# Searching among crystals that contain strontium for a given band gap

This section searches 10 crystals that contain strontium for a crystal with a band gap of 3.988 eV, to within 0.200 eV. Each candidate in turn is calculated in the unnamed plane-wave code with HSE06. The table that follows lists the formation energy of each candidate, taken from earlier calculations.

| candidate | formation energy (eV/atom) |
|---|---|
| BaSrHf2O6 (Imm2) | -3.45 |
| Sr2ZrPdO6 (Fm-3m) | -2.43 |
| Sr3PbO4 (Pm-3m) | -2.30 |
| SrB2C2 (I4/mcm) | -0.33 |
| SrMnTeO6 (P312) | -1.83 |
| SrCaTiPtO6 (I-4) | -2.41 |
| SrGa2Ag3 (P6/mmm) | -0.24 |
| Sr3GaO (Pm-3m) | -1.24 |
| BaSrO2 (P-3m1) | -2.58 |
| SrAg2S2 (I4_1/amd) | -1.03 |

Previous results for crystals that contain strontium indicate that a higher formation energy mostly comes with a smaller band gap. Candidates are chosen with this in mind.

We begin with SrCaTiPtO6, which gives 2.593 eV. Below the target as it is, this result calls for a crystal with a lower formation energy. The choice falls on BaSrHf2O6, with -3.45 eV/atom, which gives 5.494 eV. A linear estimate from the two latest results places the target near a formation energy of -2.91 eV/atom. Among the remaining candidates, BaSrO2 (-2.58 eV/atom) is closest, and its result is 4.038 eV. The crystal sought is therefore this one, found within the tolerance of the target after three runs.